This search looks for the pressure that gives Li4GeCO6 (C2) a change in volume per atom of −5.850 %, within 0.500 %. All runs use r2SCAN in the unnamed code. Runs can only be done at the following settings: 4, 8, 12 and 16 GPa.

At 16 GPa, the first calculation gives −15.402 %.

With the first run at one end of the range and its value too low, the remaining choices all lie on one side. Running 12 GPa gives −12.789 %.

A linear estimate from the last two runs gives about 1.4 GPa. The nearest setting we can use is 4 GPa, and it gives −5.658 %.

With that, the result is inside the tolerance and no further runs are needed.